At which biaxial strain in the (0001) plane does the volume per atom of Al2O3 (R-3c) reach 8.66 Å³, within 0.01 Å³? Calculations with PBEsol in VASP answer this. The possible settings are -0.75, 0, +0.75 and +1.5 %. Values between them were not calculated.

The first run, at 0 %, gives 8.56 Å³. The last result was too low. In general, stretching a crystal usually gives it more volume. This led to +1.5 % as the next setting, with a result of 8.76 Å³. A linear estimate from the last two runs puts the target near +0.75 %. The closest setting is +0.75 %, which gives 8.66 Å³. This is close enough to the target. The search took three runs in all.